Pressure needed to reach a target density in YScAlN3 (Amm2)

Using MACE-MPA-0 in MACE, we determine at which pressure the density of YScAlN3 (Amm2) comes to 4.937 g/cm³, within 0.020 g/cm³. The runs were limited to 0, 4, 8 and 12 GPa, and any answer has to be chosen from among these settings.

A first calculation at 0 GPa yields 4.607 g/cm³. Because pressure raises the density, a result that is too low tells us which side to search on. The next run uses 8 GPa and gives 4.833 g/cm³. The last two results, joined by a straight line, reach the target at about 11.7 GPa. Taking the nearest available setting, 12 GPa, gives 4.932 g/cm³. Since this lies within the tolerance, the search is finished.